The aim is to find, among 13 crystals that contain manganese, one with a maximum atomic spin moment of 2.6 μB to within 0.1 μB. Candidates are calculated one after another using r2SCAN in the unnamed plane-wave code. Each candidate's mean nearest-neighbour distance, from earlier calculations, appears in the table below.

```
candidate       structure  mean nearest-neighbour distance (Å)
MnFeCoNi             P4mm                                 2.47
RbK2Mn2F7          I4/mmm                                 2.25
MnCuAgSiTe4           I-4                                 2.61
SrMnOsO4             I4mm                                 2.00
MnPt            CsCl type                                 2.69
MnRhSb       half-Heusler                                 2.64
SrMnSeO6             P312                                 1.89
MnFe2Co2Ni7          P2/m                                 2.46
Ba2VMnO6             Pmm2                                 2.04
MnZn            CsCl type                                 2.64
MnO2               P4_2nm                                 1.86
MnGaCo2           Heusler                                 2.46
SrMnF6              Fm-3m                                 1.88
```

Among crystals that contain manganese, a larger mean nearest-neighbour distance has mostly gone with a larger maximum atomic spin moment in earlier results. The choice of candidate follows this.

1. As a starting point, Ba2VMnO6 is calculated, giving a maximum atomic spin moment of 3.3 μB.
2. Because the last result is too high, MnO2 is chosen next for its smaller mean nearest-neighbour distance, 1.86 Å. It yields 2.4 μB.
3. A straight line through the last two results places the target at a mean nearest-neighbour distance of about 1.90 Å. Of the remaining candidates, SrMnSeO6 comes closest (1.89 Å), and it gives 2.6 μB.

The result matches the target of 2.6 μB within the tolerance, so this is the crystal that was looked for.